## A target effective hole mass among single layers

Sought: a crystal among 10 single layers with an effective hole mass of 0.230 mₑ, to within 0.050 mₑ. Calculations use PBE+D3(BJ) in GPAW, one candidate after another.

Earlier calculations give the minimum direct gap of each candidate, as listed below.

| candidate | minimum direct gap (eV) |
|---|---|
| W2MoTeS5 | 1.73 |
| CaClF | 3.74 |
| ScBi2SbTe6 | 1.26 |
| PtS2 | 1.91 |
| GaTeCl | 2.46 |
| ZrSe2 | 1.09 |
| WMoTe4 | 1.16 |
| HfS3 | 1.14 |
| AuI | 1.97 |
| BiAsTeSe2 | 1.24 |

Earlier results for single layers show that those with a larger minimum direct gap mostly have a larger effective hole mass, and this guides the choice.

ScBi2SbTe6 comes first. Its effective hole mass is 0.808 mₑ. That is too high, so a crystal with a smaller minimum direct gap comes next: ZrSe2, with 1.09 eV. It gives 0.171 mₑ. The value falls short, so the next candidate has a larger minimum direct gap: WMoTe4 (1.16 eV), giving 0.561 mₑ. That lies above the target. Choosing a smaller minimum direct gap leads to HfS3, at 1.14 eV, which gives 0.474 mₑ. Going by the results so far and the rule that guided the search, the wanted crystal should have a minimum direct gap between 1.09 eV and 1.14 eV. None of the untried candidates lies in that range, so the search ends here. The closest result came from ZrSe2, with 0.171 mₑ.